### Screening crystals that contain indium for a target formation energy

Target: a formation energy of −0.4300 eV/atom, within 0.0500 eV/atom. Candidates: 14 crystals that contain indium. Method: SevenNet-l3i5 in SevenNet 0.13.0, one candidate at a time.

For all candidates, the mean atomic mass is known in advance:

| candidate | mean atomic mass (u) |
|---|---|
| Li2LuInO4 (I-4m2) | 46.0 |
| In4Ni (I4/mmm) | 103.6 |
| Sc2GaInS6 (R3) | 46.7 |
| V6AlIn (Pm-3) | 55.9 |
| YSc4Al2InN8 (Pm) | 34.3 |
| InFe2Sb (P-6m2) | 87.1 |
| Ga6InSb5P2 (R3m) | 86.0 |
| AlInAsP (I2_12_12_1) | 61.9 |
| YSc3AlInAs6 (Pmm2) | 67.9 |
| InNi4Si (P-6m2) | 62.9 |
| InAuAsCl (Pmn2_1) | 105.5 |
| Al2Ga2InSb2As3 (Cm) | 77.7 |
| InAuTeSe (P3m1) | 129.6 |
| Ga4InSb5 (Cm) | 100.3 |

The choice follows a trend seen in earlier results for crystals that contain indium. When the mean atomic mass is higher, the formation energy is mostly higher too. Candidate 1 is InFe2Sb, with a result of 0.0369 eV/atom. Too high. We pick a candidate with a lower mean atomic mass, InNi4Si (62.9 u). The result is −0.2246 eV/atom. Linear estimate: a mean atomic mass of about 43.9 u. Nearest remaining candidate: Li2LuInO4 (46.0 u). Result: −2.3702 eV/atom. A straight line through the last two results puts the target at a mean atomic mass of about 61.3 u. Among those left, AlInAsP comes nearest (61.9 u). It gives −0.4121 eV/atom. The search is complete. This is the crystal it was looking for.